For CoNiSi4 (P4/mmm), which biaxial strain in the (001) plane brings the density to 5.206 g/cm³? We accept a result within 0.009 g/cm³. Calculations are done with PBEsol, using VASP 6.6.1. Runs are possible only at -4.5, -3, -1.5 and 0 %.

We start at 0 %. The result is 5.033 g/cm³.

We try −3 % next, because the value is too low and stretching a crystal usually lowers its density. The run gives 5.147 g/cm³.

From the last two runs, a linear estimate gives about −4.6 %. The closest setting we can use is −4.5 %. This gives 5.204 g/cm³.

This meets the target of 5.206 g/cm³. The search took three runs.